Which biaxial strain in the (110) plane gives Si3Sn (P-4m2) a volume per atom of 24.46 Å³ within 0.04 Å³? Calculations with PBE in GPAW answer this. Only -1, 0, +1 and +2 % can be used as settings for the runs.

A first calculation at 0 % returns 23.89 Å³. The value so far is too low. Since stretching a crystal usually gives it more volume, the next run uses +2 %, which gives 24.46 Å³. This is within the tolerance, so the search ends after two runs.